At what share of Ti replaced by Ge does TiO2 (P3_221) get a mean nearest-neighbour distance of 1.771 Å, within 0.003 Å? Calculations with PBEsol in Quantum ESPRESSO answer that. Keep in mind that calculations could only be done for 0, 33.3, 66.7 and 100 %.

I began at 100 % and got 1.754 Å.

With the first run at the end of the range already too low, the search could only move one way. Running 33.3 % gave 1.772 Å. Close enough: the result is within tolerance, and two runs were needed in total.